Finding the pressure at which GaTe (P6_3/mmc) has the required mean nearest-neighbour distance

Calculations with r2SCAN+D3(BJ) in GPAW serve to determine the pressure at which GaTe (P6_3/mmc) reaches a mean nearest-neighbour distance of 2.499 Å, within 0.004 Å. Calculations can be carried out only at the following settings: 0, 2, 4, 6 and 8 GPa.

The first run, at 2 GPa, gives 2.518 Å.
Physically, pressure usually brings the atoms closer together. The value so far being too high, the next run uses 6 GPa and produces 2.479 Å.
Drawing a straight line through the last two results points to about 3.9 GPa. At 4 GPa, the nearest setting available, the result is 2.498 Å.
This is within the tolerance of the target, and the search ends.